Tuning the strain normal to the plane of Mn2TeSe (P-6m2) by biaxial strain in the (0001) plane

At which biaxial strain in the (0001) plane does the strain normal to the plane of Mn2TeSe (P-6m2) come to -0.95 %, within 0.10 %? Calculations with PBE, run in VASP 6.6.1, are used to settle this. Calculations are limited to a fixed set of settings, namely -1.6, -0.8, +0.8 and +1.6 %.

The initial run is made at +0.8 % and returns -0.61 %.

The value obtained so far is too high. Because a crystal that is stretched in a plane usually gets thinner across it, the search moves to +1.6 %, which gives -1.22 %. Because the results for the neighbouring settings +0.8 % and +1.6 % bracket the target of -0.95 % without either lying within the tolerance, no setting is selected. The nearer one is +1.6 %, which gives -1.22 %. A straight line through both results meets the target at approximately +1.25 %.